# Determination of the biaxial strain in its plane that yields a target ionisation energy in AlSe (single layer)

The target is an ionisation energy of 6.159 eV for AlSe (single layer), within 0.010 eV. The corresponding biaxial strain in its plane is located by a sequence of r2SCAN calculations in GPAW. Calculations can be carried out only at -2, -1, 0, +1 and +2 %.

At 0 %, the first calculation yields 6.055 eV. The value falls short of the target. Since one run does not indicate the direction of change, a second calculation is made at −1 %. It gives 6.107 eV. The straight line through the two most recent results meets the target at roughly −2.0 %. At −2 %, the nearest setting that can be used, the calculation gives 6.159 eV. Since this is within the tolerance, the search terminates here, having required three runs.